This search looks for the strain along [110] under uniaxial stress at which the volume per atom of Sr2TiSnO6 (Fm-3m) comes to 12.40 Å³, to within 0.01 Å³. PET-OMAD-S+D3(BJ) calculations, run in UPET. Runs are possible only at -1.2, 0, +1.2 and +2.4 %.

Run 1: 0 %, result 12.32 Å³. As stretching a crystal usually gives it more volume, a value that is too low calls for a step toward +2.4 %. That run gives 12.47 Å³. Drawing a line through the last two results gives about +1.3 %. At +1.2 % the result is 12.40 Å³. This result is close enough to 12.40 Å³, and the search ends.